# Screening crystals that contain gallium for a target Young's modulus

Target: a Young's modulus of 195.42 GPa, within 6.00 GPa, among 13 crystals that contain gallium. Candidates are calculated sequentially with PBEsol in VASP 6.6.1. For reference, the table below lists the mean nearest-neighbour distance of every candidate, taken from earlier calculations.

```
candidate,mean nearest-neighbour distance (Å)
LiGa (Fd-3m),2.664
GaInCu2S4 (I-42m),2.304
YGaN2 (R3m),2.027
AlGaTeS2 (Pmm2),2.341
ZnGaNi2 (P4/mmm),2.466
Y2ScGaN4 (R3m),2.286
AlGaIn2As4 (Cm),2.499
Al3Ga3SbAs3P2 (P31m),2.420
Mg4GaCuO6 (P2/m),2.002
AlGa2In2P5 (Cm),2.391
Al2Ga2SbAs3 (R3m),2.476
AlGaIn2N4 (P-42m),1.980
LuScGa2O6 (P-3m1),1.979
```

Earlier results for crystals that contain gallium show that those with a larger mean nearest-neighbour distance mostly have a lower Young's modulus, and this guides the choice of the next candidate.

The calculation for ZnGaNi2, the first candidate, yields a Young's modulus of 110.31 GPa. As the value falls short of the target, a crystal with a smaller mean nearest-neighbour distance is chosen next. This is YGaN2, at 2.027 Å, and the result is 65.30 GPa. The result for YGaN2 moved away from the target, contrary to the rule of thumb, so the mean nearest-neighbour distance does not determine the outcome on its own. The search continues. As the value falls short of the target, a crystal with a smaller mean nearest-neighbour distance is chosen next. This is LuScGa2O6, at 1.979 Å, and the result is 218.97 GPa. A linear estimate from the last two results suggests a mean nearest-neighbour distance of roughly 1.986 Å. The nearest remaining candidate is AlGaIn2N4, at 1.980 Å, which yields 197.12 GPa. The value is close enough to 195.42 GPa, so this is the crystal required.